## On the choice of biaxial strain in the (0001) plane that gives Ge2Sn4Te5Se (P3m1) a desired mean nearest-neighbour distance

We ask what biaxial strain in the (0001) plane brings the mean nearest-neighbour distance of Ge2Sn4Te5Se (P3m1) to 2.961 Å, allowing a deviation of 0.004 Å. The answer is sought through calculations with PBE in VASP. The calculations, however, can be carried out only at the settings -3, -1.5, 0, +1.5 and +3 %, and the answer must therefore be sought among these values.

The search opens with a run at 0 %, which gives 2.982 Å. It is known that stretching a crystal usually moves its atoms apart. With the current value too high, this fixes the side on which the search must continue, and the run with -1.5 % returned 2.960 Å. The value is within the tolerance, so the search stops at this point. Interpolating between the runs, one would reach exactly 2.961 Å at about -1.43 %.